For GeSn4C3 (P3m1), the strain along [0001] under uniaxial stress is sought at which the density of states near the Fermi level equals 0.172 states/eV per atom to within 0.005 states/eV per atom. The density of states near the Fermi level is calculated with r2SCAN+rVV10 using VASP. Structural relaxation was carried out separately, with rev-vdW-DF2, before the present calculations. It should be recorded that runs were possible at -1.5, -0.75, 0, +0.75 and +1.5 % and at no other settings.

The series began at +1.5 %, with a result of 0.259 states/eV per atom. Because the first run was made at the extreme setting and its result was too high, the search can proceed in one direction only. The run at +0.75 % followed and gave 0.240 states/eV per atom. A straight line through the last two runs reaches the target at about −1.93 %. The nearest available setting, −1.5 %, gave 0.159 states/eV per atom. The runs at −1.5 % and +0.75 % fall on either side of the target. The next calculation, at 0 %, gave 0.215 states/eV per atom. Since the results at −1.5 % and 0 % bracket the target, −0.75 % was chosen next. The result was 0.182 states/eV per atom. No available setting gives a result within the tolerance. The two settings on either side of the target of 0.172 states/eV per atom are −1.5 % and −0.75 %, and the closer of them is −0.75 %, which gave 0.182 states/eV per atom. Linear interpolation between their results indicates a setting of about −1.08 %.

All runs mentioned so far are summarised below, in the order they were made.

```
strain (%)  DOS within 0.2 eV of the Fermi level (states/eV per atom)
1.5                                                             0.259
0.75                                                            0.240
−1.5                                                            0.159
0                                                               0.215
−0.75                                                           0.182
```